Among 12 films with (100) faces, a crystal with a minimum direct gap of 2.534 eV is sought, with a tolerance of 0.100 eV. Each candidate is calculated in turn, using PBE in VASP. Earlier calculations give the mean nearest-neighbour distance of every candidate. These values are collected in the table below.

| candidate | crystal structure | film | mean nearest-neighbour distance (Å) |
|---|---|---|---|
| MgTiO3(100) | C2/m | 6.3 Å | 1.88 |
| Mg3PN(100) | Pnma | 5.9 Å | 2.13 |
| GaIn2AsP2(100) | Imm2 | 6.2 Å | 2.46 |
| CsLiTeO4(100) | I-4 | 15.1 Å | 2.03 |
| In5Sb3As2(100) | I-4m2 | 6.9 Å | 2.76 |
| AlGa4P5(100) | – | 9 Å, Ga at the surface | 2.38 |
| AlGaInN3(100) | – | 10 Å, Ga at the surface | 1.95 |
| ZrO2(100) | P4_2/mnm | 12.3 Å | 2.04 |
| BaLaGaO4(100) | I4mm | 6.0 Å | 2.10 |
| Al4GaAs2P3(100) | Imm2 | 7.9 Å | 2.37 |
| MgNb2O6(100) | P-42_1m | 9.5 Å | 1.88 |
| LiC(100) | Immm | 10.9 Å | 1.72 |

For films with (100) faces, earlier results link mean nearest-neighbour distance and minimum direct gap. Those with a larger mean nearest-neighbour distance mostly have a smaller minimum direct gap. This relation guides the choice.

1. The first candidate, MgNb2O6(100), gives 3.112 eV.
2. Since the result is too high, CsLiTeO4(100) is chosen next for its larger mean nearest-neighbour distance of 2.03 Å. It yields 2.582 eV.

The target was 2.534 eV, and this result lies within the tolerance. This crystal is therefore the one that was sought.